Biaxial strain in the (010) plane required for a target volume per atom in Cd3TeO6 (P2_1/c)

At which biaxial strain in the (010) plane does the volume per atom of Cd3TeO6 (P2_1/c) come to 13.008 Å³, within 0.040 Å³? Calculations with PBEsol in VASP 6.6.1 answer this. The available settings are limited to -3, -1.5, 0, +1.5 and +3 %, and no runs are possible between or beyond them.

The first run, at 0 %, gives 12.607 Å³. The value so far is too low. Since stretching a crystal usually gives it more volume, the next run moves to +3 %, which gives 13.021 Å³. The value falls within the tolerance of the target, which completes the search in two runs.